This search concerns InCl (Cmcm) and its ionisation energy. The target is 5.08 eV, with a tolerance of 0.02 eV. The setting to vary is the thickness of a film with (001) faces, and the runs use r2SCAN in GPAW 26.7.0. The only settings that can be computed are 6.8, 11.3, 15.8 and 20.3 Å.

The first setting tried is 11.3 Å. The calculation gives 5.21 eV. The value so far is too high. The direction of change is not yet known. A run at 6.8 Å is made to find it. It gives 5.39 eV. The value moved away from the target. We therefore try 15.8 Å, in the opposite direction. This gives 5.07 eV. This is within the tolerance of the target. The search stops here.